Suppose a mean nearest-neighbour distance of 2.5666 Å is required, within 0.0100 Å. Which of 12 crystals of space group Cm that contain arsenic provides it? We calculate candidates one at a time, using UPET with PET-OMat-S.

The mean atomic mass of each candidate is already known and listed below.

| candidate | mean atomic mass (u) |
|---|---|
| Ag2As2Se3S3 | 69.9 |
| In4As3P | 89.4 |
| Ta2As3P | 102.9 |
| Ga8In2Sb5As5 | 88.5 |
| Cu2AuAsSeS3 | 71.8 |
| In4SbAs2P | 95.2 |
| AlGa3AsP3 | 50.5 |
| Al2Ga4As3P3 | 54.2 |
| In4SbAsP2 | 89.7 |
| AlGa3Bi2As2 | 100.5 |
| AlGa6In5Sb9As3 | 97.5 |
| Ga2BSbAs2 | 70.3 |

For crystals of space group Cm that contain arsenic, a higher mean atomic mass mostly goes with a larger mean nearest-neighbour distance, as earlier results show. We use this to choose. A first calculation on Ta2As3P returns 2.5993 Å. Too high, then. Next is AlGa6In5Sb9As3, whose mean atomic mass of 97.5 u is lower, and it yields 2.6523 Å. For AlGa6In5Sb9As3, the outcome runs against the tendency, so mean atomic mass does not account for everything. The search goes on. To bring the result down, the search picks a crystal with a lower mean atomic mass: Ga8In2Sb5As5 (88.5 u). It gives 2.5670 Å. Here we have found the crystal in question, and no further run is needed.